# Matching a required maximum zone-centre phonon frequency without LO shift within crystals of space group P4/mbm

Goal: among 8 crystals of space group P4/mbm, find one with a maximum zone-centre phonon frequency without LO shift of 1271.06 cm⁻¹ within 30.00 cm⁻¹. The maximum zone-centre phonon frequency without LO shift is computed with PET-OMAD-S in UPET for one candidate after another. From earlier calculations I already have the volume per atom of every candidate. They are listed here.

| candidate | volume per atom (Å³) |
|---|---|
| Na2HCl | 18.10 |
| WSe3 | 35.03 |
| LaB2C2 | 11.45 |
| Li2HCl | 13.49 |
| Ta3Ga2 | 16.20 |
| ReWO6 | 13.35 |
| Li2Cd5 | 19.88 |
| Ta3B2 | 12.39 |

Earlier results for crystals of space group P4/mbm show that those with a larger volume per atom mostly have a lower maximum zone-centre phonon frequency without LO shift. This relation guides the choice among the candidates.

First run: Ta3Ga2, giving 304.95 cm⁻¹. Since the result is below the target, I picked a crystal with a smaller volume per atom: LaB2C2, at 11.45 Å³. It gives 1285.02 cm⁻¹. This is the crystal I was looking for, so the search ends here.